This search looks for a crystal with a minimum direct gap of 1.353 eV, within 0.060 eV, among 11 crystals of space group Pm. Each candidate in turn gets an LDA calculation in GPAW 26.7.0. A relaxation with rev-vdW-DF2 precedes these calculations and supplies the crystal structures.

Below, each candidate appears with its known mean atomic mass.

```
candidate    mean atomic mass (u)
WSiBi2O8                     63.2
WSiAs2O8                     40.8
Pb4TeSeS2                   137.4
Ge8Te2Se3S3                  73.1
Sn4Te2SeS                   105.1
Ge3SnAsS2Cl                  63.9
Zn5Sn3TeSe7                  85.2
Ge3PbSe3S                    86.8
SnPb3O4                     100.5
WSiP2O8                      33.5
WSiSb2O8                     48.6
```

Earlier results for crystals of space group Pm show that those with a higher mean atomic mass mostly have a smaller minimum direct gap. This guides the choice of the next candidate.

The first candidate is WSiSb2O8, with a minimum direct gap of 1.978 eV. To bring the result down toward the target, we choose a higher mean atomic mass: Zn5Sn3TeSe7 with 85.2 u, giving 1.360 eV. This meets the target of 1.353 eV, and the search stops after two runs.